# A target maximum zone-centre phonon frequency without LO shift among crystals of space group P4mm

Which of 12 crystals of space group P4mm has a maximum zone-centre phonon frequency without LO shift of 353.20 cm⁻¹, within 20.00 cm⁻¹? Candidates are calculated one at a time with PBEsol using GPAW. The table below lists the bulk modulus of each candidate. These values come from earlier calculations.

```
candidate,bulk modulus (GPa)
NbWSi3Ge,199
WMoSi2Ge2,206
NaLiAg2Se2,44
KNaAl2Ge2,28
TiAlIrRu,239
K2Mg2SbP,28
PbTiO3,80
K2Ag2TeSe,29
TiTaAlW,177
TiAlWMo,192
K2Ca2BiAs,20
Ba2TiPbO6,126
```

Among crystals of space group P4mm, a higher bulk modulus usually goes with a higher maximum zone-centre phonon frequency without LO shift. The search uses this to pick the next candidate.

The first candidate is K2Ca2BiAs. Its maximum zone-centre phonon frequency without LO shift comes out as 208.04 cm⁻¹. The value is too low. The next crystal, Ba2TiPbO6, has a higher bulk modulus of 126 GPa. The result is 714.10 cm⁻¹. A linear estimate from the last two results points to a bulk modulus near 50 GPa. The closest remaining candidate is NaLiAg2Se2 (44 GPa). Its result is 211.87 cm⁻¹. The linear estimate for the bulk modulus is about 67 GPa. Of the remaining crystals, PbTiO3 is closest, at 80 GPa. The value is 660.10 cm⁻¹. Result: none found. The bulk modulus sought lies between 44 GPa and 80 GPa, judging by the search rule and the data gathered. Every candidate inside that window has already been tried. The best result belongs to NaLiAg2Se2, at 211.87 cm⁻¹.